For Au (fcc), the pressure is sought that brings the shortest interatomic distance to 2.953 Å, within 0.003 Å, using PBE calculations in the unnamed code. Calculations are available only at -2, -1, 0, 0.9, 2.1, 4.5, 9, 15, 22.5 and 30 GPa.

Starting at 0 GPa, the value is 2.940 Å. The current value is too low, and pressure usually brings the atoms closer together. This points to -2 GPa as the next setting. It gives 2.954 Å. The value falls within the tolerance, and no further runs are needed.